Which of 9 crystals of space group P2/m that contain tellurium has a bulk modulus of 85.9 GPa, within 3.0 GPa? The bulk modulus is calculated with MACE-MPA-0 in MACE, one candidate at a time.

Each candidate has a formation energy from earlier calculations. These are listed below.

```
candidate   formation energy (eV/atom)
ZnSnPb2Te4                      -0.312
IrMoTe2Se2                      -0.221
Pb8TeSe6S                       -0.544
Zn4Te2SeS                       -0.303
Hg4Te2SeS                       -0.017
Zr2HfSnTe8                      -0.686
Zr2TiSnTe8                      -0.649
HfMoTe2Se2                      -0.634
Co3PtTe4                        -0.091
```

The search is guided by earlier results for crystals of space group P2/m that contain tellurium, in which a higher formation energy mostly came with a higher bulk modulus. For HfMoTe2Se2, the first candidate, the bulk modulus is 27.3 GPa. Since the value is below the target, the search moves to a higher formation energy. IrMoTe2Se2, at -0.221 eV/atom, yields 95.7 GPa. The last two results define a straight line that reaches the target at a formation energy of about -0.280 eV/atom. The next candidate, Zn4Te2SeS (-0.303 eV/atom), gives 61.2 GPa. After three runs, the search stops without a result. The target was 85.9 GPa. The results and the search rule place the formation energy of the wanted crystal between -0.303 eV/atom and -0.221 eV/atom, and none of the remaining candidates has a formation energy in this interval. The nearest value came from IrMoTe2Se2, at 95.7 GPa.